## Setting the pressure to obtain a target mean nearest-neighbour distance for CaGa2P2 (P6_3/mmc)

Using VASP and PBE, we look for the pressure at which the calculated mean nearest-neighbour distance of CaGa2P2 (P6_3/mmc) equals 2.5096 Å, allowing a deviation of 0.0020 Å. You are limited to the settings 0, 1, 2 and 3 GPa, and no runs can be made at values in between.

Our first run is at 0 GPa, and it comes out at 2.5442 Å. Since the value is too high and pressure usually brings the atoms closer together, there is no need to test settings on the other side. The next run, at 2 GPa, produces 2.5204 Å. Fitting a straight line through the last two runs, we expect the target at about 2.9 GPa, so the next run is at 3 GPa, the nearest possible setting. It gives 2.5096 Å. The result is within the accepted tolerance, so we can stop.